The task in this entry is to find, among 13 films with (11-20) faces that contain phosphorus, one whose ionisation energy is 5.162 eV within 0.070 eV. Each candidate is calculated separately with PBEsol in GPAW 26.7.0.

From earlier calculations, the candidates have the mean nearest-neighbour distances shown here.

| candidate | crystal structure | film | mean nearest-neighbour distance (Å) |
|---|---|---|---|
| Al2PN(11-20) | P3m1 | 6.9 Å | 1.9688 |
| GeSnPCl(11-20) | R3m | 5.9 Å | 2.4757 |
| In2PN(11-20) | P3m1 | 3.8 Å | 2.1521 |
| Cd4BiPCl2(11-20) | – | 9 Å, Bi at the surface | 2.5491 |
| AlInSbP(11-20) | R3m | 4.3 Å | 2.4385 |
| Cd2PCl(11-20) | – | 9 Å, P at the surface | 2.4841 |
| Ga2AsP(11-20) | R3m | 8.0 Å | 2.3630 |
| In4SbAsP2(11-20) | – | 9 Å, As at the surface | 2.5897 |
| Ba2PCl(11-20) | R-3m | 6.9 Å | 3.0824 |
| KZnP(11-20) | – | 8 Å, K at the surface | 2.5412 |
| AlInP2(11-20) | R3m | 4.0 Å | 2.3529 |
| In3As2P(11-20) | P3m1 | 4.3 Å | 2.5390 |
| Al2SbP(11-20) | R3m | 4.1 Å | 2.3862 |

For films with (11-20) faces that contain phosphorus, earlier results show that a lower ionisation energy mostly comes with a larger mean nearest-neighbour distance. This guides my choice among the candidates. The first candidate is KZnP(11-20), and its ionisation energy comes out as 3.849 eV. To bring the value up I take In2PN(11-20), whose mean nearest-neighbour distance of 2.1521 Å is smaller. It yields 5.400 eV. Since the result lies above the target, I choose a candidate with a larger mean nearest-neighbour distance. It is AlInP2(11-20) (2.3529 Å), and the result is 5.750 eV. Contrary to the rule of thumb, AlInP2(11-20) lands further from the target. The mean nearest-neighbour distance evidently does not decide everything, and the search goes on. Since the result lies above the target, I choose a candidate with a larger mean nearest-neighbour distance. It is Cd2PCl(11-20) (2.4841 Å), and the result is 5.359 eV. That is too high, so I turn to a crystal with a larger mean nearest-neighbour distance: In3As2P(11-20), whose mean nearest-neighbour distance is 2.5390 Å. It gives 5.197 eV. With this result the crystal matches the target, and I stop.